# Finding the biaxial strain in the (100) plane that gives ScAl6GaN8 (C2/m) the right volume per atom

Calculations with PBEsol in VASP 6.6.1 are used to track down the biaxial strain in the (100) plane at which the volume per atom of ScAl6GaN8 (C2/m) comes to 8.791 Å³, allowing a margin of 0.020 Å³. Runs are available at -1.5, -0.75, 0, +0.75 and +1.5 % and at no other settings.

A first calculation at -1.5 % yields 8.700 Å³. It is known that stretching a crystal usually gives it more volume. Since the value found so far is too low, the search shifts accordingly to -0.75 %, where the result is 8.779 Å³. This result is close enough to the target of 8.791 Å³, and the search stops.